The task was to find the strain along [1-100] under uniaxial stress at which the uniaxial stress of Sb (R-3m) reached -0.571 GPa, within 0.060 GPa. This was answered with calculations using PBE+D3(BJ) in VASP 6.6.1. Only the settings -1, -0.5, +0.5 and +1 % were accessible to the calculations.

The first run, at +0.5 %, gave 0.273 GPa.

So far the value had been too high. It is established that more stretching needs more tensile stress, so -0.5 % was chosen for the next run, and it gave -0.287 GPa.

The last two runs, joined by a straight line, pointed to about -1.01 %. The next run was therefore made at -1 %, the nearest available setting, and gave -0.581 GPa.

This was close enough to the target, and we stopped the search at that point.